**Which of the crystals of two elements has the wanted maximum zone-centre phonon frequency without LO shift**

Question: which of 11 crystals of two elements has a maximum zone-centre phonon frequency without LO shift of 433.79 cm⁻¹, within 20.00 cm⁻¹? We calculate the maximum zone-centre phonon frequency without LO shift one candidate at a time, using PET-OMAD-S in UPET. For all candidates, the mean atomic mass is known in advance:

| candidate | mean atomic mass (u) |
|---|---|
| InRh (CsCl type) | 108.86 |
| Ga13Ge2 (R-3m) | 70.11 |
| TiO2 (P3_221) | 26.62 |
| LaNi2 (cubic Laves) | 85.43 |
| HfSe (WC type) | 128.73 |
| LiPd3 (Cu3Au type) | 81.55 |
| ZrCd3 (I4/mmm) | 107.11 |
| YSi2 (P6/mmm) | 48.36 |
| NbGa3 (I4/mmm) | 75.52 |
| SiGe5 (I-4m2) | 65.21 |
| SiS2 (Cc) | 30.74 |

Earlier results for crystals of two elements show a trend. Those with a higher mean atomic mass mostly have a lower maximum zone-centre phonon frequency without LO shift. We use this to guide the choice. For HfSe, the first candidate, we get 225.08 cm⁻¹. Below target. The next choice is ZrCd3, with a lower mean atomic mass of 107.11 u. Its result is 171.37 cm⁻¹. The result for ZrCd3 moved away from the target, against the rule of thumb. So the mean atomic mass is not all that matters. Since the value is too low, we look for a lower mean atomic mass. Ga13Ge2 has 70.11 u. It gives 291.34 cm⁻¹. The value falls short. SiGe5 has a lower mean atomic mass, namely 65.21 u. We calculate it and get 382.23 cm⁻¹. The result is below the target. The next candidate should have a lower mean atomic mass. We take YSi2, whose mean atomic mass is 48.36 u, and get 420.84 cm⁻¹. The result is close enough to the target. So this crystal is the one we wanted.